The search seeks, among 11 crystals of two elements, one with a density of 4.217 g/cm³ to within 0.300 g/cm³, calculating each candidate in turn with LDA in VASP 6.6.1.

The candidates, with their known mean atomic mass:

```
candidate	structure	mean atomic mass (u)
KF	rock salt	29.0
BBi	zinc blende	109.9
ZrO3	ReO3 type	34.8
GeS	Pnma	52.3
SrCa	R-3m	63.8
ZnS	wurtzite	48.7
SiC	P3m1	20.0
AlN	rock salt	20.5
La2O3	P6/mmm	65.2
HfTe2	CdI2 type	144.6
Li5Os3	Im-3m	75.7
```

The choice is guided by earlier results for crystals of two elements, in which the density is mostly higher where the mean atomic mass is higher.

1. Starting with ZrO3, the result is 3.372 g/cm³.
2. Since the value is too low, ZnS follows, with its higher mean atomic mass of 48.7 u. The result is 4.301 g/cm³.

This meets the target of 4.217 g/cm³ within the tolerance, so the crystal is the one looked for.